Search among crystals that contain scandium for a target Young's modulus

The aim was to find which of 15 crystals that contain scandium had a Young's modulus of 91 GPa, within 9 GPa. The Young's modulus was calculated for one candidate at a time with PET-OMat-S in UPET 0.3.1. Earlier calculations had already given the formation energy for every candidate, as shown in the following table.

```
candidate	formation energy (eV/atom)
ScGa2N3 (P6_3mc)	-0.857
YSc3InN5 (Cmmm)	-1.420
LuScOs4 (P6_3mc)	-0.394
LaScAl2N4 (R-3m)	-1.185
YScAlN3 (Pmmm)	-1.459
Sc5RuN6 (P-3m1)	-1.570
Y2ScInN4 (R3m)	-1.293
Sc2AlGaN4 (P-1)	-1.230
ScAlAsP (Pmn2_1)	-0.748
Sc2Al2GaInN6 (C2)	-0.930
Sc2TaNbRu4Si4 (Pm)	-0.762
Y6ScInN8 (C2/m)	-1.536
SrScC4 (C2/m)	-0.076
ScHfNi4 (F-43m)	-0.502
Y3Sc4N7 (Cm)	-1.833
```

Candidates were chosen using a trend seen in earlier results for crystals that contain scandium, where a higher formation energy mostly came with a lower Young's modulus.

1. The first calculation, for Sc2Al2GaInN6, gave a Young's modulus of 265 GPa.
2. Since the value was too high, SrScC4 was calculated next, as its formation energy of -0.076 eV/atom was higher. The result was 89 GPa.

This crystal met the target of 91 GPa and was therefore the one sought.